**Tuning the volume per atom of AlGa3SbAs3 (Cm) by share of As replaced by P**

Target: a volume per atom of 23.44 Å³ for AlGa3SbAs3 (Cm), within 0.10 Å³. Calculations with PBE in SIESTA 5.4.2 search over share of As replaced by P. Available settings for runs: 0, 33.3, 66.7, 83.3 and 100 %, and none in between.

The search starts at 83.3 % and gets 23.82 Å³. Too high so far. With a single run the direction is unknown, so 33.3 % is tried next: 24.98 Å³. On a straight line through the last two points, the target lies at about 100 %. A run at the nearest setting, 100 %, gives 23.43 Å³. This is within tolerance of the target, 23.44 Å³, and the search ends after three runs.